Among 13 crystals that contain indium, a crystal with a maximum zone-centre phonon frequency without LO shift of 537.5 cm⁻¹, within 20.0 cm⁻¹, is sought. Each maximum zone-centre phonon frequency without LO shift comes from a MACE-MPA-0 calculation in MACE, done one candidate after another. Earlier calculations give the bulk modulus for each candidate, as listed below.

```json
[
  {"candidate": "Al3In2Sb4As", "structure": "R3m", "bulk modulus (GPa)": 46.97},
  {"candidate": "GaInS3", "structure": "P6_3/mmc", "bulk modulus (GPa)": 78.91},
  {"candidate": "AlIn3N4", "structure": "P-43m", "bulk modulus (GPa)": 133.21},
  {"candidate": "Ga3InSb4", "structure": "P3m1", "bulk modulus (GPa)": 46.45},
  {"candidate": "InP", "structure": "zinc blende", "bulk modulus (GPa)": 68.79},
  {"candidate": "AlGaIn5N7", "structure": "R3m", "bulk modulus (GPa)": 124.47},
  {"candidate": "LiInPb2O6", "structure": "P-31m", "bulk modulus (GPa)": 117.13},
  {"candidate": "GaIn2AsN2", "structure": "Imm2", "bulk modulus (GPa)": 90.87},
  {"candidate": "Al2GaInO6", "structure": "P-3m1", "bulk modulus (GPa)": 187.66},
  {"candidate": "In2AgAuO4", "structure": "P-6m2", "bulk modulus (GPa)": 102.30},
  {"candidate": "Li2In2SiGe3O12", "structure": "P1", "bulk modulus (GPa)": 90.38},
  {"candidate": "InN", "structure": "zinc blende", "bulk modulus (GPa)": 111.66},
  {"candidate": "Lu2In3Co", "structure": "P6_3/mmc", "bulk modulus (GPa)": 76.52}
]
```

In earlier results for crystals that contain indium, crystals with a higher bulk modulus mostly show a higher maximum zone-centre phonon frequency without LO shift, and the candidates are chosen accordingly. The search begins with InP, which gives 281.9 cm⁻¹. InN follows, as its bulk modulus of 111.66 GPa is higher and the last result was too low. The result is 436.5 cm⁻¹. From a linear estimate through the last two results, the target lies near a bulk modulus of 139.67 GPa. The closest remaining candidate is AlIn3N4, at 133.21 GPa, giving 621.5 cm⁻¹. Drawing a straight line through the last two results points to a bulk modulus of about 123.43 GPa. AlGaIn5N7, with 124.47 GPa, is nearest among those left and gives 722.0 cm⁻¹. AlGaIn5N7 moved the result away from the target. Bulk modulus is evidently not the only factor, and the search continues. Since the result is too high, LiInPb2O6 is chosen for its lower bulk modulus (117.13 GPa). It gives 549.9 cm⁻¹. Here the result falls within the tolerance, identifying this crystal as the one looked for.